# Screening crystals of space group P-43m that contain nitrogen for a set value of band gap

The goal is a crystal with a band gap of 1.706 eV, within 0.100 eV, from among 11 crystals of space group P-43m that contain nitrogen. Each candidate is computed separately using HSE06 in the unnamed code.

For all candidates, the mean atomic mass is known in advance. The values are as follows.

\begin{tabular}{lr}
\hline
candidate & mean atomic mass (u) \\
\hline
CuBC4N4 & 17.8 \\
ScIn3N4 & 55.7 \\
ScGa3N4 & 38.8 \\
ScAl3N4 & 22.7 \\
ScB3N4 & 16.7 \\
In3BN4 & 51.4 \\
GaIn3N4 & 58.8 \\
AlIn3N4 & 53.4 \\
B4AsN3 & 20.0 \\
Zn3GaN4 & 40.2 \\
B4As3N & 35.3 \\
\hline
\end{tabular}

The choice is guided by earlier results for crystals of space group P-43m that contain nitrogen. In these, a higher mean atomic mass mostly accompanies a smaller band gap. The calculation for AlIn3N4, the first candidate, yields 1.546 eV. The result falls short of the target. The next candidate should have a lower mean atomic mass, and In3BN4, at 51.4 u, is chosen. It yields 0.808 eV. In3BN4 does not follow the expected trend, since its result lies further from the target. The mean atomic mass is not the only influence. The search is continued. A value below the target calls for a lower mean atomic mass. The choice is Zn3GaN4, whose mean atomic mass is 40.2 u, and its result is 0.000 eV. Contrary to the expected tendency, Zn3GaN4 lies further from the target than before. The mean atomic mass alone does not decide the outcome, and the search goes on. Since the value is too low, the search moves to a lower mean atomic mass. B4AsN3, with 20.0 u, gives 1.639 eV. This is the crystal sought. The search ends after four runs.